Searching crystals that contain magnesium for a given band gap

Using PBEsol in SIESTA, we go through 10 crystals that contain magnesium one at a time, looking for a band gap of 1.957 eV within 0.100 eV. The geometries come from an earlier relaxation with PBE.

Each candidate's mean atomic mass is known in advance, and the table lists it.

| candidate | structure | mean atomic mass (u) |
|---|---|---|
| K2MgSnO4 | F-43m | 35.65 |
| K2MgGeO4 | F-43m | 29.89 |
| MgCdSn2O6 | R3 | 47.01 |
| MgZnO2 | R3m | 30.42 |
| MgIn2O4 | spinel | 45.42 |
| LaY4Mg5 | P4/mmm | 61.61 |
| K2MgZrO4 | F-43m | 32.22 |
| MgInNi2 | Heusler | 64.13 |
| K2MgSiO4 | F-43m | 24.32 |
| K2MgPbO4 | F-43m | 46.71 |

The choice is guided by earlier results for crystals that contain magnesium, in which those with a higher mean atomic mass mostly have a smaller band gap.

The first candidate is K2MgGeO4, and its band gap comes out as 2.383 eV. That is too high, so next we take a crystal with a higher mean atomic mass: K2MgSnO4, whose mean atomic mass is 35.65 u. It gives 1.725 eV. Going by a straight line through the last two points, a mean atomic mass of about 33.62 u should hit the target. The nearest candidate left is K2MgZrO4 (32.22 u), giving 1.964 eV. This crystal meets the target, and we stop after three runs.